**Search among crystals that contain strontium for a given formation energy**

Of 11 crystals that contain strontium, the one whose formation energy equals −2.94 eV/atom to within 0.09 eV/atom is to be identified. Calculations are done singly, with PBEsol using VASP 6.6.1.

The candidates and their known values of the mean atomic mass are listed below.

\begin{tabular}{lrr}
\hline
candidate & structure & mean atomic mass (u) \\
\hline
Sr2Ca2As2O & Cmm2 & 60.2 \\
Sr2In2O5 & Ima2 & 53.9 \\
SrMgTi2O6 & Fm-3m & 30.4 \\
Sr2ZrHfO6 & I4/m & 54.1 \\
Sr5As3H & P6\_3/mcm & 73.8 \\
SrHf2SnO6 & Pmm2 & 65.9 \\
SrLaGaO4 & I4mm & 51.5 \\
Sr2CaFeO4 & Pmmm & 41.9 \\
SrTaNiAs2 & I-4m2 & 95.4 \\
SrHfN2 & R-3m & 73.5 \\
Ba2SrHf2TiO9 & Cmmm & 60.7 \\
\hline
\end{tabular}

Among crystals that contain strontium, a higher mean atomic mass has in earlier results mostly gone with a higher formation energy, and the selection is made accordingly. The search began with SrHfN2. Its formation energy came out as −1.55 eV/atom. The value lies above the target. The next calculation was for Sr2In2O5, which has a lower mean atomic mass (53.9 u), and the result was −2.20 eV/atom. The straight line through the two latest results met the target at a mean atomic mass of about 31.6 u, and SrMgTi2O6, at 30.4 u, was the nearest candidate left. It gave −2.95 eV/atom. This identifies the crystal in question, and no further candidates were examined.